A crystal with a target density among crystals that contain copper

The question is which of 11 crystals that contain copper has a density within 0.200 g/cm³ of 5.373 g/cm³. Calculations with CHGNet 0.3.0 in the chgnet package are made for one candidate after another.

Each candidate's mean atomic mass is already available. The values are given below.

```
candidate,structure,mean atomic mass (u)
CuAsF4,Cmmm,36
CoCu2Pd3Sn6,P-3m1,101
BaCu2Se2,I4/mmm,84
Ti2Cr2CuAgS8,Imm2,45
Al3CoCu,P3m1,41
Ni3Cu2SbO8,R-3m,39
ZnCu2O4,I4_1/amd,37
CoCu2AuSn4,P3m1,107
CuRh2Se4,spinel,84
NiCuO4,Imma,31
AlCu,R-3m,45
```

Among crystals that contain copper, a higher mean atomic mass mostly goes with a higher density, as earlier results show. The search uses this to choose the next candidate. Ni3Cu2SbO8 is calculated first. The result is 6.033 g/cm³. The result is above the target. The next candidate, NiCuO4, has a lower mean atomic mass of 31 u and gives 4.571 g/cm³. Line through the last two results: mean atomic mass ≈ 35 u. Nearest candidate left is CuAsF4 at 36 u. It gives 4.233 g/cm³. Contrary to expectation, CuAsF4 lies further from the target. This shows that the mean atomic mass alone does not decide the outcome. Since the result is too low, ZnCu2O4 is chosen next for its higher mean atomic mass of 37 u. It yields 5.322 g/cm³. The result meets the target of 5.373 g/cm³ within the tolerance. This crystal is the one sought, and the search ends after four runs.